Goal: find the strain along [0001] under uniaxial stress that gives SiC (wurtzite) an isotopically pure lattice thermal conductivity at 300 K of 646 W/(m K), to within 9 W/(m K). Each run is a PBEsol calculation in GPAW. We can only run the calculations at -2.4, -1.2, 0, +1.2 and +2.4 %.

The first run, at +1.2 %, gives 505 W/(m K).
Below target. With only one run the direction is unclear, so we test +2.4 %, which gives 467 W/(m K).
From the last two runs, a straight line hits the target at roughly −3.3 %. At −2.4 %, the closest setting, the result is 641 W/(m K).
The result meets the tolerance. We stop here.